Task: find the biaxial strain in the (0001) plane at which the strain normal to the plane of MnFe2Ni9 (P-3m1) reaches -0.5 %, within 0.1 %. Calculations with MEAM in LAMMPS 22 Jul 2025 answer this. Permitted settings for the runs are -1.5, -0.75, +0.75 and +1.5 %. Intermediate values are not available.

At +1.5 %, the result is -1.1 %. The value is too low. Since a crystal that is stretched in a plane usually gets thinner across it, the next run uses -0.75 %, which gives 0.5 %. A linear estimate from the last two runs puts the target at about +0.66 %. The run at +0.75 %, the closest setting, gives -0.5 %. That meets the target within the tolerance. The search stops here after three runs.